## Screening crystals that contain germanium by formation energy

Aim: among 9 crystals that contain germanium, find one with a formation energy of -2.220 eV/atom, within 0.070 eV/atom. Candidates are calculated one by one with PBE+U in VASP 6.6.1.

Each candidate's mean atomic mass is known beforehand. The values are as follows.

```
candidate    structure  mean atomic mass (u)
Li5FeGe2O8          C2                    23
Ba2Ca2GdGe9        R3m                    83
CrCu2GeO5       P4/nmm                    37
Eu2RhIrGe2      Pmc2_1                   124
SrFe2Ge2O7        Cmcm                    38
FeAgGe2O6         C222                    40
MgCo3Ge2O8       P-3m1                    34
EuTiGe2           Cmmm                    86
K2CoGe2O6       C222_1                    34
```

Earlier results suggest a rule for crystals that contain germanium. Those with a higher mean atomic mass mostly show a higher formation energy, and the next candidate is picked accordingly.

For K2CoGe2O6, the first candidate, the formation energy is -2.031 eV/atom. Since the value is too high, Li5FeGe2O8 is chosen for its lower mean atomic mass of 23 u. Its result is -2.228 eV/atom. This is the crystal in question, and the search ends.